The task was to find which of 8 sheets that contain tungsten has an ionisation energy of 6.971 eV, within 0.030 eV. The ionisation energy was calculated for one candidate at a time with PBE0@PBE in GPAW. All calculations used structures previously relaxed at the rev-vdW-DF2 level. From earlier calculations, the band gap was available for every candidate:

| candidate | form | band gap (eV) |
|---|---|---|
| WTe2 | single layer | 2.3 |
| WSe2 | 2 layers | 2.5 |
| WMoTe4 | single layer | 2.3 |
| WO2 | turned 180°, O over W | 2.7 |
| W2SeS3 | 4 layers | 2.2 |
| WS2 | 4 layers | 2.3 |
| WMoS4 | 2 layers | 2.5 |
| WMoTe2Se2 | single layer | 2.4 |

The candidates were ordered using a trend found in earlier results for sheets that contain tungsten: those with a larger band gap mostly had a higher ionisation energy.

1. A first calculation for WMoTe4 returned 5.258 eV.
2. Too low. The next candidate, WSe2, had a larger band gap (2.5 eV) and gave 5.592 eV.
3. With the result too low, the search moved to a larger band gap: WO2 (2.7 eV), which gave 6.958 eV.

This crystal matched the requirement, and the search ended after three runs.